# Screening of crystals that contain sulfur for a target transverse speed of sound

The question addressed was which of 14 crystals that contain sulfur attains a transverse speed of sound of 2.92 km/s, within 0.08 km/s. The transverse speed of sound was calculated successively for single candidates, using r2SCAN+D4 with the unnamed plane-wave code. The candidates are listed below together with their mean nearest-neighbour distance, taken from earlier calculations.

| candidate | structure | mean nearest-neighbour distance (Å) |
|---|---|---|
| NaInS2 | R-3m | 2.697 |
| Al2GaInS6 | R3 | 2.398 |
| Na2In3AgS6 | C2/m | 2.672 |
| Ag3SI | R3 | 2.625 |
| MgZnCd2S4 | Pm | 2.411 |
| K3SI | R3 | 3.153 |
| MgS2 | R-3m | 2.250 |
| MgHg3S4 | P3m1 | 2.515 |
| AlGaS3 | R3c | 2.367 |
| InAgS2 | R-3m | 2.670 |
| Na3SI | Pm-3m | 2.849 |
| Li3SI | R3 | 2.524 |
| CsS2O6 | R-3m | 1.820 |
| BaS2 | C2/c | 2.460 |

The selection is guided by earlier results for crystals that contain sulfur, in which a larger mean nearest-neighbour distance mostly went with a lower transverse speed of sound.

1. The first candidate was BaS2, for which a transverse speed of sound of 1.95 km/s was obtained.
2. A result below the target was obtained, so MgS2 was selected, having a smaller mean nearest-neighbour distance of 2.250 Å. The calculation gave 2.87 km/s.

This crystal meets the tolerance and is recorded as the result of the search, which required two runs.